**Finding a crystal with a set minimum direct gap among crystals of space group C2/m**

We search 12 crystals of space group C2/m for a minimum direct gap of 3.9 eV within 0.1 eV, calculating each candidate separately with PBEsol+D3 in SIESTA 5.4.2.

Each candidate comes with a known mean atomic mass, listed below.

```
candidate   mean atomic mass (u)
InS                        73.44
Mg5ZnO6                    23.57
SiGe3O8                    31.16
LiAsI4                     98.24
In4Se3S                    91.03
LiAsBr4                    66.91
MgZnCl4                    38.58
In2Ge2O7                   44.26
Ga2O3                      37.49
Sr2Sb2S3O2                 60.77
MgCdCl4                    46.42
Al2O3                      20.39
```

Among crystals of space group C2/m, a higher mean atomic mass mostly goes with a smaller minimum direct gap, according to earlier results. The search uses this to pick candidates.

LiAsI4 comes first and gives a minimum direct gap of 1.4 eV.

Too low, so we choose Sr2Sb2S3O2, whose mean atomic mass is lower at 60.77 u. Its result is 1.1 eV.

Contrary to the rule of thumb, Sr2Sb2S3O2 moves the result away from the target, so the mean atomic mass does not tell the whole story. Since the value is too low, we move to a lower mean atomic mass and calculate Al2O3 (20.39 u), which yields 4.9 eV.

From a straight line through the last two points, the target lies at a mean atomic mass near 31.02 u. The nearest remaining crystal, SiGe3O8 at 31.16 u, returns 1.8 eV.

A straight line through the last two results puts the target at a mean atomic mass of about 23.86 u. Among the remaining candidates, Mg5ZnO6 comes nearest (23.57 u), and it gives 3.9 eV.

With this result inside the tolerance, the search is complete.